### Tuning the formation energy of GeO2 (P3_121) by share of O replaced by Se

The aim here is to find the share of O replaced by Se at which GeO2 (P3_121) has a formation energy of −0.35 eV/atom, to within 0.07 eV/atom. The runs were done with HSE06 in the unnamed plane-wave code. Bear in mind that we can only look at 0, 66.7, 83.3 and 100 %, since those are the settings for which runs can be done here.

A first calculation at 66.7 % yields −0.62 eV/atom.

Too low so far, and one point is not enough to choose a direction. The second run, at 83.3 %, gives −0.40 eV/atom. That meets the target within the tolerance, which ends the search after two runs.